# Finding a target volume per atom among crystals of space group Amm2 that contain oxygen

We look for a volume per atom of 12.824 Å³, within 0.080 Å³, among 10 crystals of space group Amm2 that contain oxygen. Each candidate is calculated separately. The method is PBE+U, the program SIESTA 5.4.2.

We start from the mean atomic mass, which is known for all candidates:

| candidate | mean atomic mass (u) |
|---|---|
| BaTiO3 | 46.6 |
| HfGeO3 | 59.8 |
| Mg2CrSeO8 | 25.6 |
| Zr2SnPb3O9 | 71.1 |
| Mg2CrMoO8 | 27.0 |
| ZrGeO3 | 42.4 |
| ZrTiPb2O6 | 64.9 |
| TiGeO3 | 33.7 |
| Mg2CrSO8 | 21.7 |
| PbTiO3 | 60.6 |

The mean atomic mass helps us here. In earlier results for crystals of space group Amm2 that contain oxygen, crystals with a higher mean atomic mass mostly also had a larger volume per atom. First we calculate Zr2SnPb3O9. Its volume per atom is 14.876 Å³. The result is too high. A crystal with a lower mean atomic mass should help. We choose Mg2CrMoO8, at 27.0 u, and get 13.246 Å³. This lies above the target. So we move to a lower mean atomic mass. Mg2CrSO8 has 21.7 u and gives 12.170 Å³. The straight line through the last two results reaches the target at a mean atomic mass of about 24.9 u, and Mg2CrSeO8 (25.6 u) is closest among those left. It gives 12.784 Å³. So this is the crystal we were looking for.